**Tuning the density of Mn (bcc) by pressure**

For Mn (bcc), the pressure is sought at which the density equals 8.557 g/cm³ to within 0.030 g/cm³. The runs are done with MACE-MPA-0 in MACE. The available settings are limited to 0, 3, 6 and 9 GPa.

The search starts at 0 GPa, which gives 8.300 g/cm³. It is known that pressure raises the density. The value so far being too low, 3 GPa was chosen next and gave 8.495 g/cm³. The direction was correct, the step too short. A run at 9 GPa gives 8.769 g/cm³. A setting between 3 GPa and 9 GPa, 6 GPa, is tried next because the target lies there. It gives 8.645 g/cm³. Between the adjacent settings 3 GPa and 6 GPa, the result passes the target of 8.557 g/cm³. Both values miss the tolerance. The best available is 3 GPa, giving 8.495 g/cm³. Interpolating linearly, the target would be reached at about 4.2 GPa.